I searched 14 crystals of space group P4/nmm for one with an elastic constant C13 of 102 GPa, allowing 5 GPa either way. The elastic constant C13 of each candidate came from a separate SevenNet-0 calculation in SevenNet.

The table below lists the volume per atom for each candidate, as known from earlier calculations.

```json
[
  {"candidate": "ZrIrP2", "volume per atom (Å³)": 16.0},
  {"candidate": "ThSbSe", "volume per atom (Å³)": 26.9},
  {"candidate": "NbSiC", "volume per atom (Å³)": 12.3},
  {"candidate": "LiPd2AsO4", "volume per atom (Å³)": 13.0},
  {"candidate": "ZrNbN2", "volume per atom (Å³)": 12.0},
  {"candidate": "LaCrPO", "volume per atom (Å³)": 17.2},
  {"candidate": "Na2Ag2TeSe", "volume per atom (Å³)": 24.4},
  {"candidate": "ZrNiP2", "volume per atom (Å³)": 14.7},
  {"candidate": "ThCo2Ge2", "volume per atom (Å³)": 16.7},
  {"candidate": "La2PN", "volume per atom (Å³)": 23.8},
  {"candidate": "BaCuOF", "volume per atom (Å³)": 16.3},
  {"candidate": "ZrMoN2", "volume per atom (Å³)": 11.2},
  {"candidate": "NiPdPb", "volume per atom (Å³)": 17.6},
  {"candidate": "WO3", "volume per atom (Å³)": 14.4}
]
```

The choice is guided by earlier results for crystals of space group P4/nmm: in those, a larger volume per atom mostly came with a lower elastic constant C13.

For the first run I took ThSbSe, and the result is 47 GPa.

That is too low, so the next candidate should have a smaller volume per atom: La2PN, with a volume per atom of 23.8 Å³. It gives 50 GPa.

The result is below the target. I therefore moved to a crystal with a smaller volume per atom, namely NiPdPb (17.6 Å³), which gives 105 GPa.

This crystal is the answer, since its result is within the tolerance of the target.